The task is to find, among 14 crystals of space group Pm-3m that contain nitrogen, a crystal with an elastic constant C11 of 185 GPa, within 20 GPa. Candidates are calculated one at a time with PBEsol in the unnamed plane-wave code.

Values of formation energy for all candidates are available from previous calculations:

```
candidate	formation energy (eV/atom)
Y3CdN	-0.95
Sc3TiN4	-2.03
GaCd3N	0.49
HfTi3N4	-1.88
HfNb3CN3	-1.22
Mg3GaN	-0.41
HfV3N4	-1.25
Zr3HfN4	-1.92
Ca3GeN	-0.80
Hf3SiN4	-1.29
Sc3NbN4	-1.93
Hf3VN4	-1.66
Hf3CuN4	-1.37
GaHg3N	0.77
```

Among crystals of space group Pm-3m that contain nitrogen, those with a higher formation energy have mostly had a lower elastic constant C11 in earlier results, and the search uses this as a guide.

The search starts with Zr3HfN4, which gives 612 GPa.

Since the value exceeds the target, a crystal with a higher formation energy is chosen next. This is Mg3GaN, at −0.41 eV/atom, which gives 134 GPa.

A straight line through the last two results puts the target at a formation energy of about −0.57 eV/atom. Of the remaining candidates, Ca3GeN comes nearest (−0.80 eV/atom) and gives 108 GPa.

For Ca3GeN, the result departed from the target, in contrast to the expected trend. This shows that the formation energy alone does not decide the result. The search continues. With the result too low, the search turns to a lower formation energy. Y3CdN, with −0.95 eV/atom, gives 176 GPa.

The search ends here, since this crystal meets the target within the tolerance.